From 10 crystals of space group Cm, a crystal is to be identified whose band gap is 1.394 eV, within 0.100 eV. The band gap is obtained one candidate at a time from LDA calculations in GPAW 26.7.0. All calculations use crystal structures that had previously been relaxed with r2SCAN.

The table below lists the mean atomic mass of each candidate, which is already known.

```
candidate     mean atomic mass (u)
YScAlInN4                    41.46
HfTiN2                       63.59
Zr2WMoN4                     64.78
Ga2InSb2As                   95.45
ScGaIn2N4                    50.04
Al6Sb5As                     70.47
Lu2AlGaO6                    54.26
Hf2GeSnO8                    56.36
Si3Pb5C2                    114.43
AlGa3InAs3P2                 63.77
```

Among crystals of space group Cm, the band gap has in earlier results mostly fallen as the mean atomic mass rises, and the search is guided accordingly.

1. Starting with Al6Sb5As, the calculated band gap is 0.938 eV.
2. As the value falls short of the target, the next candidate should have a lower mean atomic mass. This is HfTiN2, at 63.59 u, which gives 0.000 eV.
3. The rule of thumb fails for HfTiN2, whose result moved away from the target. The mean atomic mass is thus not decisive on its own, and further candidates are calculated. As the value falls short of the target, the next candidate should have a lower mean atomic mass. This is YScAlInN4, at 41.46 u, which gives 1.347 eV.

At 1.347 eV, the result for YScAlInN4 meets the target of 1.394 eV, and the search is complete after three runs.